Finding the biaxial strain in the (001) plane that gives RbYTeO (Pmm2) its wanted minimum optical phonon frequency

For RbYTeO (Pmm2), we search for the biaxial strain in the (001) plane that yields a minimum optical phonon frequency of 49.53 cm⁻¹ within 0.50 cm⁻¹, running PBEsol calculations in VASP 6.6.1. Runs are available at -2.25, -1.5, -0.75 and 0 % and at no other settings.

At -1.5 %, the first calculation yields 42.99 cm⁻¹. This is too low, and a single run does not show which way to go, so a second run follows at 0 %. It gives 49.55 cm⁻¹. The value now falls within the tolerance, which ends the search after two runs. From an interpolation between the runs, exactly 49.53 cm⁻¹ falls at about -0.005 %.